The aim is to find, among 14 films that contain tellurium, one with an electron affinity of 2.909 eV to within 0.060 eV. I compute the electron affinity for one candidate at a time using HSE06@PBE in GPAW. The structures used here had been relaxed beforehand with PBE, a different method.

The table gives the band gap of every candidate, as obtained in earlier calculations.

| candidate | crystal structure | film | band gap (eV) |
|---|---|---|---|
| KInTe2(101) | I4/mcm | 8.5 Å | 2.06 |
| SnPbTeSe(11-20) | R3m | 6.7 Å | 0.83 |
| Ge2TeS(010) | Cm | 6.0 Å | 1.25 |
| Ga2TeS2(100) | I4_1md | 14.5 Å | 2.69 |
| Zn2TeSe(11-20) | P3m1 | 4.2 Å | 3.51 |
| CdPbTeS(11-20) | R3m | 8.5 Å | 2.41 |
| Cd2TeS(11-20) | – | 8 Å, Te at the surface | 2.56 |
| BaTe(110) | rock salt | 22.6 Å | 2.00 |
| BeTe(11-20) | wurtzite | 4.0 Å | 3.72 |
| CdTe(11-20) | wurtzite | 14.0 Å | 1.91 |
| MgZnCdTe3(11-20) | P3m1 | 4.5 Å | 3.04 |
| Na2Ag4Te3(110) | – | 8 Å, Ag at the surface | 0.95 |
| Ge4SnTe4S(010) | Cm | 6.3 Å | 1.03 |
| Mg2CdHgTe4(010) | Cm | 4.7 Å | 2.76 |

Since earlier results for films that contain tellurium mostly pair a larger band gap with a smaller electron affinity, I use the band gap to pick which candidate to try. A first calculation for Cd2TeS(11-20) yields 3.665 eV. With the result above the target, I move to BeTe(11-20), whose band gap of 3.72 eV is larger. The calculation gives 2.660 eV. A linear estimate from the last two points gives a band gap of about 3.43 eV. I therefore calculate Zn2TeSe(11-20), with 3.51 eV the closest remaining, and get 2.908 eV. The value agrees with 2.909 eV within the tolerance, so this crystal is the answer to the search.